# Selecting from crystals that contain lead by formation energy

To find a formation energy of -2.3357 eV/atom within 0.1000 eV/atom among 12 crystals that contain lead, candidates are calculated one at a time with r2SCAN in VASP. From earlier calculations, the candidates have the following mean nearest-neighbour distances.

| candidate | mean nearest-neighbour distance (Å) |
|---|---|
| CdPb3Te3Se (Pmmm) | 3.0997 |
| SrTi2PbO6 (I4mm) | 2.0436 |
| PbSb (P4/mmm) | 3.1294 |
| SnPb3Se4 (Pm-3m) | 3.0712 |
| ZnSn2Pb2Te5 (P4mm) | 3.0369 |
| LaSnPb2 (P4/mmm) | 3.4599 |
| PbTe (rock salt) | 3.2619 |
| ZnPb2TeSe2 (I4/mmm) | 2.8176 |
| Sr3PbO (Pm-3m) | 2.8045 |
| LiSiPb (P6_3/mmc) | 2.9003 |
| BaSr2Ti4PbO12 (P4/mmm) | 2.1255 |
| TaPbO3 (cubic perovskite) | 2.1919 |

For crystals that contain lead, earlier results indicate that the formation energy is mostly higher where the mean nearest-neighbour distance is larger. This guides the choice. For the first candidate, ZnPb2TeSe2, the formation energy is -0.4930 eV/atom. Being too high, the result calls for a smaller mean nearest-neighbour distance. BaSr2Ti4PbO12, with 2.1255 Å, gives -3.2515 eV/atom. The straight line through the last two results reaches the target near a mean nearest-neighbour distance of 2.3553 Å. The nearest candidate left is TaPbO3 (2.1919 Å), with -2.2794 eV/atom. This crystal matches the target of -2.3357 eV/atom within tolerance and is the one sought, found after three runs.